Of 11 crystals of space group I4/mmm, we looked for one with a c-axis phonon-limited resistivity at 300 K of 22.2 μΩ cm to within 2.0 μΩ cm, calculating the c-axis phonon-limited resistivity at 300 K with r2SCAN in the unnamed code for one candidate at a time. Earlier calculations had given the Drude plasma energy for every candidate, as listed below.

```
candidate  Drude plasma energy (eV)
NiCu2                           6.4
MgZr3                           2.3
TaMo2                           7.0
CuAg2                           8.9
NbMo2                           7.3
VW2                             6.9
Au                              9.1
VMo2                            7.1
V3Cu2                           3.9
Al3Ru2                          4.4
Cu3Au                           8.2
```

The choice was guided by earlier results for crystals of space group I4/mmm: a higher Drude plasma energy mostly went with a lower c-axis phonon-limited resistivity at 300 K.

First, V3Cu2 was calculated and gave 61.5 μΩ cm. The result was above the target, so NbMo2 came next, at a higher Drude plasma energy of 7.3 eV. It gave 5.1 μΩ cm. A linear estimate from the last two results gave a Drude plasma energy of about 6.3 eV. The closest remaining candidate was NiCu2 (6.4 eV), which gave 3.0 μΩ cm. The step to NiCu2 led away from the target, against expectation, so the Drude plasma energy did not tell the whole story. The search continued. To bring the value up, we picked Al3Ru2, with a lower Drude plasma energy of 4.4 eV, and obtained 21.4 μΩ cm. This was the crystal being looked for, and the search ended there.